Out of 11 crystals of the Cu3Au type, which one has a Debye temperature of 209.33 K (within 10.00 K)? To find out, we calculated the Debye temperature for the candidates one after the other, using PBEsol in GPAW.

Earlier calculations give us the mean nearest-neighbour distance of each candidate, listed in the following table.

\begin{tabular}{lr}
\hline
candidate & mean nearest-neighbour distance (Å) \\
\hline
Ti3Au & 2.844 \\
InAg3 & 2.924 \\
CoNi3 & 2.454 \\
MgAg3 & 2.883 \\
TiCo3 & 2.514 \\
Al3Rh & 2.724 \\
Ni3Pd & 2.538 \\
HfZn3 & 2.811 \\
AlNi3 & 2.491 \\
NiIr3 & 2.661 \\
Li3As & 2.782 \\
\hline
\end{tabular}

To pick candidates, we used a trend from earlier results for crystals of the Cu3Au type. There, a larger mean nearest-neighbour distance mostly comes with a lower Debye temperature.

For AlNi3, our first candidate, we get a Debye temperature of 529.60 K. The result is too high. InAg3, with a mean nearest-neighbour distance of 2.924 Å, is a candidate with a larger mean nearest-neighbour distance, and it gives 209.73 K. Since this is within the tolerance of the target, we can stop here.